For Ti3Co4Ag (C2/m), we look for the share of Ti replaced by Nb at which the lattice parameter c comes to 7.187 Å, within 0.009 Å. Each run is a calculation with PBEsol in the unnamed plane-wave code. Calculations are available only at the following settings: 0, 33.3, 66.7, 83.3 and 100 %.

A first run at 33.3 % yields 7.247 Å. This is too high, and a single run does not show which way to go. So a second run is made at 0 %. It gives 7.184 Å.

With this, the target of 7.187 Å is met within the tolerance, and the search is complete. By interpolation between the runs, we can estimate that exactly 7.187 Å is reached at about 1.6 %.